Among 11 crystals that contain scandium, the aim is one with a mean nearest-neighbour distance of 2.9626 Å, give or take 0.0400 Å. The mean nearest-neighbour distance is calculated with SevenNet-0 in SevenNet 0.13.0 for one candidate after another. Known values of mean atomic mass for all candidates are collected below.

| candidate | structure | mean atomic mass (u) |
|---|---|---|
| YSc4N5 | R-3m | 33.9 |
| Ba2ScRuO6 | Fm-3m | 51.7 |
| ScCdSn | P-62m | 92.0 |
| ScAlGaInN4 | P2/m | 39.1 |
| Lu3ScAl2Ga2O12 | R3 | 47.8 |
| Sc2O3 | R-3c | 27.6 |
| ScAlGa2O6 | P1 | 30.7 |
| LaScAl4 | F-43m | 48.6 |
| LiSc2Ru | Heusler | 49.5 |
| ScGaCu2O4 | P-3m1 | 38.2 |
| ScRu3C | Pm-3m | 72.0 |

For crystals that contain scandium, earlier calculations suggest that the mean nearest-neighbour distance is mostly larger when the mean atomic mass is higher. The choice of candidates follows that trend. The search starts with ScAlGa2O6, which gives 1.8711 Å. Below the target, then. Next in line is ScCdSn, chosen for its higher mean atomic mass of 92.0 u, and it gives 2.9391 Å. That matches the target of 2.9626 Å, so this crystal is the one sought.